# Searching crystals that contain tin for a wanted band gap

The task: among 10 crystals that contain tin, find a crystal with a band gap of 1.3 eV, within 0.1 eV. SIESTA with PBE calculates one candidate after another. r2SCAN provides the relaxed crystal structures that these calculations start from. The table below lists the mean atomic mass of each candidate, which is already known:

```
candidate,mean atomic mass (u)
SrSn2PbO6 (P4/mmm),63
Ba4SrSn5O15 (P4/mmm),59
Cu2ZnSnSe4 (I-42m),78
Ti2SnPbO6 (P4/mmm),52
Mg4HfSnO8 (C2/m),37
Sr3Hf2SnO9 (P4/mmm),59
ZrHfSn2O6 (P4mm),60
Rh2Sn (Pnma),108
Si3Sn5 (P3m1),85
Si2SnCO8 (Imm2),26
```

Earlier results for crystals that contain tin show that those with a higher mean atomic mass mostly have a smaller band gap, and this guides the choice of the next candidate. For Cu2ZnSnSe4, the first candidate, the calculated band gap is 0.0 eV. A lower mean atomic mass should raise the value, so we try Ti2SnPbO6 (52 u) and find 1.2 eV. That matches the target of 1.3 eV, and the search stops after two runs.